This section records a search among 14 crystals that contain indium for one with a maximum zone-centre phonon frequency without LO shift of 347 cm⁻¹, with a tolerance of 6 cm⁻¹. Candidates are calculated one after another with PBE+D3(BJ) using GPAW. Known values of mean atomic mass for the candidates are as follows.

```
candidate	structure	mean atomic mass (u)
GaInAsP	P3m1	72.61
InP	zinc blende	72.90
In2SeS	C2/m	85.17
InS	C2/m	73.44
NaInBr4	P3m1	76.24
InSe	P6_3/mmc	96.90
In3SbP2	P3m1	88.03
InSbTeSe2	R3m	104.42
In2SeS	P-3m1	85.17
GaInTeSe	R3m	97.78
InTe	P-6m2	121.21
GaInS2	P-6m2	62.17
In2AsP	P3m1	83.88
In4TeSeS2	P3m1	91.25
```

The choice is guided by earlier results for crystals that contain indium: within that group, those with a higher mean atomic mass mostly show a lower maximum zone-centre phonon frequency without LO shift. First, InP is calculated, giving a maximum zone-centre phonon frequency without LO shift of 298 cm⁻¹. Since the result falls short of the target, GaInS2 is chosen next for its lower mean atomic mass of 62.17 u. Its value is 343 cm⁻¹. This is the crystal sought, as its value is close enough to 347 cm⁻¹.